The question addressed here is which of 11 crystals that contain oxygen has a band gap of 4.455 eV, within 0.200 eV. The band gap is calculated with SCAN in GPAW 26.7.0, one candidate at a time. Prior to these calculations, all structures were relaxed with PBEsol. The mean atomic mass of each candidate is already known and is listed below.

```
candidate,mean atomic mass (u)
GeO2 (P3_221),35
RuO2 (rutile),44
BaSrHfPbO6 (Pmmm),71
ZrTiGe2O6 (P4mm),38
Li2ZrO3 (C2/c),26
NbGaO4 (C2/m),38
Au2IO3 (R-3m),95
Li8ZrO6 (R-3),16
ScGa2InO6 (R3),40
ScInCu2O4 (P-3m1),44
LaFeAsO (P4/nmm),71
```

Among crystals that contain oxygen, a higher mean atomic mass has mostly gone with a smaller band gap in earlier results, and the search makes use of this. A first calculation for BaSrHfPbO6 yields 2.161 eV. The result lies below the target. Moving to a lower mean atomic mass, the next candidate is RuO2, at 44 u, and it gives 0.000 eV. Against the rule of thumb, RuO2 lies further from the target than the previous candidate. The mean atomic mass alone therefore does not determine the result, and the search proceeds. As the value falls short of the target, the next candidate is chosen with a lower mean atomic mass. This is Li8ZrO6 (16 u), which yields 5.601 eV. A straight line through the last two results puts the target at a mean atomic mass of about 22 u. Li2ZrO3 comes nearest among those left, at 26 u. It gives 4.518 eV. Having reached the target after four runs, the search ends with this crystal.